**The isotropic strain at which GaAs (zinc blende) reaches a given shortest interatomic distance**

The target is a shortest interatomic distance of 2.448 Å for GaAs (zinc blende), within 0.004 Å. The setting to vary is the isotropic strain. Each run uses PBE in the unnamed plane-wave code. The choice of setting is limited to -1.5, 0, +1 and +1.5 %.

Start at 0 %. The result is 2.488 Å. The current value is too high. Physics tells us that stretching the lattice lengthens the bonds. This points to −1.5 %, which gives 2.451 Å. This is within the tolerance of the target value. We stop here after two runs.